Among 12 crystals that contain scandium, the target is a mean nearest-neighbour distance of 2.712 Å to within 0.030 Å. Calculations use PET-OMat-S in UPET 0.3.1 and treat one candidate at a time. Known values of mean atomic mass for all candidates:

```
candidate,structure,mean atomic mass (u)
ScPb2PO6,P4/mmm,59
ScTaGa2As2,F222,86
Sc2InBiN4,P4/mmm,59
LuScGaAu,F-43m,122
Sc3InN4,I4/mmm,38
YSc4N5,I4/mmm,34
LaScO3,P-6m2,46
ScInB2O6,R-3,28
MgSc4ZnO8,F-43m,28
YSc2GaN4,I-4m2,38
Y2ScInN4,R-3m,49
NaScBi2As2,Pmm2,106
```

Within crystals that contain scandium, earlier results link a higher mean atomic mass to a larger mean nearest-neighbour distance in most cases. Candidates are chosen with this in mind.

The search begins with NaScBi2As2, which gives 2.897 Å. Since the value is above the target, the next candidate has a lower mean atomic mass: ScTaGa2As2 at 86 u, giving 2.697 Å. With this result the crystal in question is found, after two runs.